Biaxial strain in the (0001) plane required for a target in-plane stress in CoNi4Si10 (R-3m)

At which biaxial strain in the (0001) plane does the in-plane stress of CoNi4Si10 (R-3m) reach 2.5 GPa, within 0.6 GPa? This is answered with PET-OMat-S calculations in UPET. The available settings are limited to -2.4, -1.2, +1.2 and +2.4 %.

Run 1 at −2.4 % yields −5.6 GPa.

The value is too low. Since more stretching needs more tensile stress, the next setting is +1.2 %, which gives 2.6 GPa. The target is 2.5 GPa, and this result is within tolerance. The search ends after two runs.